**The strain along [1-100] under uniaxial stress that gives TaWC2 (R-3m) a chosen density**

At what strain along [1-100] under uniaxial stress does the density of TaWC2 (R-3m) come to 15.05 g/cm³, within a tolerance of 0.01 g/cm³? Calculations with PBE in CP2K are used to find out. Calculations for this entry are available only at -0.8, 0, +0.8 and +1.6 %.

At -0.8 %, the starting point, the calculation yields 15.11 g/cm³.

Given that stretching a crystal usually lowers its density, a result that is too high calls for a move toward +0.8 %. The run there gives 15.00 g/cm³.

A linear estimate from the last two results puts the target near +0.07 %, so the next run is at 0 %, the closest setting available, and gives 15.05 g/cm³.

The value is close enough to the target of 15.05 g/cm³, which ends the search after three runs.

The following table gathers all of these runs in the order in which they were carried out.

```
strain (%),density (g/cm³)
-0.8,15.11
0.8,15.00
0,15.05
```